Among 10 crystals that contain zinc, we seek one whose maximum atomic spin moment is 4.67 μB within 0.10 μB, calculating candidates one by one with PBE+U in VASP 6.6.1. Earlier calculations give the volume per atom of each candidate, as listed in the table below.

```
candidate    structure  volume per atom (Å³)
Na4Mn3ZnF12      Im-3m                 14.45
ZnFe4CuO8          R3m                 10.98
Eu2Zn6Ge3        P-62m                 20.14
LiVZnF6         P4_2nm                 11.70
MnZn7Co2O10       P3m1                 12.57
ZnNiF5          P2_1/c                 12.23
Ta2Zn2Ni2O9      P-3c1                 11.15
MnZnCdO4        P4_122                 12.04
Zn2FeBiO6       Cmc2_1                 11.94
Zn2Cr3FeO8        C2/m                 10.92
```

Which candidate to try is decided with reference to crystals that contain zinc, for which earlier work shows that a larger volume per atom is mostly accompanied by a larger maximum atomic spin moment.

The first candidate is ZnFe4CuO8, whose maximum atomic spin moment comes out at 4.27 μB. To raise the result, a candidate with a larger volume per atom is needed, and LiVZnF6 (11.70 Å³) is calculated next, giving 1.90 μB. The calculation for LiVZnF6 runs counter to the rule of thumb and takes the result further from the target. Clearly, the volume per atom is not the whole story, and the search continues. As the result falls short of the target, the next candidate should have a larger volume per atom. Na4Mn3ZnF12, with 14.45 Å³, yields 4.66 μB. The target of 4.67 μB is matched to within the tolerance, and the search among the crystals stops here.